At what biaxial strain in the (110) plane does the minimum optical phonon frequency of RuO2 (rutile) come to 137.01 cm⁻¹, within 2.00 cm⁻¹? To find out, calculations were run with GFN1-xTB in tblite. Calculations are available only at the settings -1.5, 0, +1.5 and +3 %.

A first calculation at 0 % gives a value of 156.03 cm⁻¹. A second point is needed, as the value is too high but one run cannot show which way to go. At -1.5 %, the result is 158.10 cm⁻¹. The change went the wrong way. A calculation on the other side, at +1.5 %, yields 136.43 cm⁻¹. Since this value is within the tolerance of the target value, no further runs are needed.